Among 9 films that contain indium, one with a band gap of 2.0 eV ± 0.1 eV is sought. Each candidate is calculated in turn, using PBE in VASP. Mean nearest-neighbour distance from earlier calculations, by candidate:

| candidate | crystal structure | film | mean nearest-neighbour distance (Å) |
|---|---|---|---|
| Al3In2Co5Cu5(100) | – | 7 Å, In at the surface | 2.4966 |
| InP(110) | zinc blende | 16.8 Å | 2.5632 |
| Al2GaIn2P5(010) | Cm | 4.0 Å | 2.3518 |
| Ti2In3(001) | – | 12 Å, Ti at the surface | 3.0029 |
| Ga2In3As5(100) | I-4m2 | 8.5 Å | 2.5694 |
| In3SbAsP(11-20) | P3m1 | 8.9 Å | 2.6476 |
| AlGaInP3(010) | Cm | 4.0 Å | 2.3455 |
| Al2In3Sb3As2(11-20) | R3m | 8.9 Å | 2.6568 |
| SrIn2SbP(11-20) | P6_3mc | 8.8 Å | 2.7321 |

The choice relies on earlier results for films that contain indium: where the mean nearest-neighbour distance is larger, the band gap is mostly smaller. The first candidate is Al3In2Co5Cu5(100), with a band gap of 0.0 eV. The value is too low. AlGaInP3(010), with a smaller mean nearest-neighbour distance of 2.3455 Å, comes next and gives 2.0 eV. This crystal matches the target of 2.0 eV. The search ends after two runs.